# Finding the shear strain between [100] and [001] that gives ZnGeP2 (I-42d) a chosen band gap

For ZnGeP2 (I-42d) we are looking for the shear strain between [100] and [001] that gives a band gap of 0.887 eV, with a tolerance of 0.010 eV. The calculations use PBEsol in VASP. Keep in mind that runs are possible only at 0, +1.12, +2.25 and +3.38 %, and at no other setting.

First we try 0 %. The result is 1.078 eV. Starting at the edge of the available settings gave a value above what we want. Nothing lies past that edge, so the search can only continue inward, with +2.25 %. That run gives 0.974 eV. If we draw a straight line through the last two points, it hits the target near +4.1 %. So we run at +3.38 %, the closest available setting, and get 0.881 eV. Close enough, so no further runs are needed.